The following question is considered: at which strain along [110] under uniaxial stress is a volume per atom of 5.686 Å³ obtained for C (diamond), within 0.006 Å³? It is answered by calculations with MACE-MPA-0 in MACE. The settings open to calculation are restricted to -2.4, -1.6, -0.8 and 0 %.

At 0 %, the first run yields 5.725 Å³. Because the current result is too high and stretching a crystal usually gives it more volume, the search proceeds to −1.6 %. The value found there is 5.649 Å³.

A straight line drawn through the last two points meets the target at about −0.82 %. The next run is carried out at the nearest available setting, −0.8 %, with the result 5.686 Å³. The tolerance is thereby met, and no further runs are needed.

The following table records all of the runs described above, in chronological order.

```json
[
  {"strain (%)": 0, "volume per atom (Å³)": 5.725},
  {"strain (%)": -1.6, "volume per atom (Å³)": 5.649},
  {"strain (%)": -0.8, "volume per atom (Å³)": 5.686}
]
```